We look for the number of layers at which the electron affinity of PbO (P4/nmm) reaches 1.784 eV, within 0.040 eV, and answer this with PBE0@PBE calculations in GPAW 26.7.0. A relaxation with rev-vdW-DF2 provides the crystal structures for these calculations. We restrict the search to 1, 2, 3 and 5 layers, since the setup allows runs at these settings only.

At 3 layers, the first calculation yields 2.054 eV. We are above the target, but one result cannot show the direction. A second run at 5 layers gives 2.205 eV. The last step goes the wrong way, so we turn to 2 layers, on the other side. It gives 1.809 eV. That meets the tolerance, and the search for 1.784 eV ends here.

We list the runs from this report in the table below, keeping the order in which they were made.

<table>
<tr><th>layers</th><th>electron affinity (eV)</th></tr>
<tr><td>3</td><td>2.054</td></tr>
<tr><td>5</td><td>2.205</td></tr>
<tr><td>2</td><td>1.809</td></tr>
</table>